At which share of In replaced by Ga does the lattice parameter c of In2O3 (R-3c) come to 13.6188 Å, within 0.0300 Å? Calculations with PBEsol+D3(BJ) in SIESTA 5.4.2 answer this. No values are stored for settings other than 0, 25, 50, 75 and 100 %.

The search opens with a run at 25 %, which gives 14.1294 Å.

Too high so far. A single point cannot tell which way the value moves, so another run is made at 0 %, giving 14.4403 Å.

By a linear estimate from the last two runs, the target lies at about 66 %. Running at 75 %, the nearest available setting, gives 13.6149 Å.

With the target of 13.6188 Å met within the tolerance, the search ends.

Below is a record of each run described so far, listed in the order in which it was carried out.

\begin{tabular}{lr}
\hline
share replaced (\%) & c (Å) \\
\hline
25 & 14.1294 \\
0 & 14.4403 \\
75 & 13.6149 \\
\hline
\end{tabular}